Biaxial strain in the (001) plane as a handle on the in-plane stress of ZnAl2O4 (spinel)

At which biaxial strain in the (001) plane does the in-plane stress of ZnAl2O4 (spinel) come to 3.819 GPa, within 0.800 GPa? Calculations with MACE-MPA-0 in MACE 0.3.16 answer this. You may choose from -3, -1.5, +1.5 and +3 %, and no other settings are possible.

Starting at −1.5 %, the result is −4.205 GPa.

So far the result is too low, and it is known that more stretching needs more tensile stress. The search therefore continues with +1.5 % and obtains 3.751 GPa. The target of 3.819 GPa is now met within the tolerance, and the search is complete.